To find the strain along [100] under uniaxial stress at which Sc2ZnPb (P4/mmm) had a maximum zone-centre phonon frequency without LO shift of 231.34 cm⁻¹, within 0.60 cm⁻¹, a series of PBEsol calculations was run in GPAW 26.7.0. Runs were possible at 0, +1.5, +3 and +4.5 % and at no intermediate or further settings.

Starting at +4.5 %, the first result was 234.36 cm⁻¹.

At the outermost setting the value was too high. This left the settings on one side only, and of these +1.5 % was taken next. It gave 226.74 cm⁻¹.

Drawing a straight line through the last two results placed the target near +3.3 %. The closest setting available was +3 %, and it gave 231.70 cm⁻¹.

The result lay within the tolerance of the target, so the search for 231.34 cm⁻¹ was complete after three runs.